Crystals that contain zinc: looking for a chosen formation energy

Using r2SCAN in VASP 6.6.1, we go through 16 crystals that contain zinc one by one, looking for a formation energy of −1.7869 eV/atom within 0.0700 eV/atom.

From earlier calculations, the mean nearest-neighbour distance is already known for every candidate:

| candidate | mean nearest-neighbour distance (Å) |
|---|---|
| MgZn6CdO8 (Cm) | 1.983 |
| TiZnN2 (P3m1) | 1.984 |
| MgZn3SeS3 (Pm) | 2.366 |
| TiZnBr6 (R-3) | 2.533 |
| ZnBeHgTe3 (Cm) | 2.552 |
| ZnBeS2 (P-4m2) | 2.184 |
| LuMgZn2 (Heusler) | 2.887 |
| ZnFe6Si (R-3m) | 2.436 |
| ZnGa4CdSe8 (C2) | 2.438 |
| ZnAuH2 (P4/mmm) | 1.927 |
| Zn2GeO4 (I-42d) | 1.821 |
| HfZn2 (cubic Laves) | 2.721 |
| ZnAgAuGeTe4 (I-4) | 2.668 |
| TiZnF6 (R-3) | 1.895 |
| Zn6Te5Se (P31m) | 2.569 |
| MgZnSeS (P4/mmm) | 2.615 |

To pick the next candidate, it helps that in earlier results for crystals that contain zinc, those with a larger mean nearest-neighbour distance mostly had a higher formation energy.

We start with Zn6Te5Se, which gives a formation energy of −0.6005 eV/atom. The result is too high, so the next mean nearest-neighbour distance should be smaller. ZnBeS2 has 2.184 Å. It gives −1.0740 eV/atom. The value lies above the target, and ZnAuH2, whose mean nearest-neighbour distance of 1.927 Å is smaller, is tried next. The result is 0.5119 eV/atom. This time the rule of thumb did not hold: ZnAuH2 took us further from the target. So the mean nearest-neighbour distance is not all that matters here. The search goes on. Being too high, this points towards a smaller mean nearest-neighbour distance. The candidate Zn2GeO4, with a mean nearest-neighbour distance of 1.821 Å, gives −1.7623 eV/atom. So this is the one, and no further candidates need checking.